For YFe2Si2 (I4/mmm), the biaxial strain in the (001) plane is sought at which the volume per atom equals 14.73 Å³ within 0.02 Å³. The search uses PBEsol as implemented in GPAW. It should be borne in mind that the workflow permits runs at -1, 0, +1 and +2 % alone.

Run one is made at 0 % and gives 14.57 Å³.

The value so far is too low. Since stretching a crystal usually gives it more volume, the next setting lies on the side this indicates, and +1 % gives 14.72 Å³.

That lies within tolerance of the target of 14.73 Å³, and the search stops after two runs.